**Finding the biaxial strain in the (0001) plane that gives VC (WC type) a set density of states near the Fermi level**

At which biaxial strain in the (0001) plane would the density of states near the Fermi level of VC (WC type) come to 0.947 states/eV per atom, within 0.005 states/eV per atom? We answered this with PBEsol runs in VASP 6.6.1. The available runs covered -2, -1, 0, +1 and +2 % and no other settings.

We started at 0 %, which gave 0.880 states/eV per atom. As the value was too low and the direction unclear, we made a second run at -1 %. The result was 0.910 states/eV per atom. A linear estimate from the last two runs put the target near -2.2 %, so we ran at -2 %, the closest setting available. It gave 0.946 states/eV per atom. This was within the tolerance, and the search ended after three runs.